Calculations with SevenNet-l3i5+D3(BJ) in SevenNet were used to find at which biaxial strain in the (001) plane the density of TaNbV2O10 (Amm2) came to 3.865 g/cm³, within 0.008 g/cm³. The runs were restricted to the following settings: 0, +1, +2 and +3 %.

The search began at 0 %, where the calculation gave 3.969 g/cm³. The value so far was too high. Since stretching a crystal usually lowers its density, the next run used +1 %, which gave 3.916 g/cm³.

From the last two runs, a linear estimate placed the target at roughly +2.0 %. The nearest setting available was +2 %, which gave 3.864 g/cm³. With this value inside the tolerance, the search was complete after three runs.